**Searching crystals with the Heusler structure for a target elastic constant C11**

We search 12 crystals with the Heusler structure for an elastic constant C11 of 293.75 GPa, with a tolerance of 9.00 GPa, calculating one candidate at a time with PET-OMat-S in UPET 0.3.1.

The following table gives the volume per atom for each candidate, as found in earlier calculations.

| candidate | volume per atom (Å³) |
|---|---|
| Cr2CoRh | 12.774 |
| AlOs2W | 14.674 |
| ScInAg2 | 19.623 |
| LiIn2Ir | 17.516 |
| AgPd2Ge | 15.971 |
| TiCo2Sn | 14.078 |
| LiIn2Ru | 17.374 |
| MnCo2Ge | 11.793 |
| VCo2Si | 11.405 |
| Cu2AuSn | 16.242 |
| MnFe2Si | 10.854 |
| MgAlAg2 | 17.284 |

Earlier results for crystals with the Heusler structure show that those with a larger volume per atom mostly have a lower elastic constant C11, and we use this to guide the choice.

The search begins with LiIn2Ru, for which the result is 112.02 GPa. This is too low, so the next candidate should have a smaller volume per atom: Cr2CoRh, with 12.774 Å³. It gives 296.00 GPa. This crystal meets the requirement, so no further candidates need to be checked.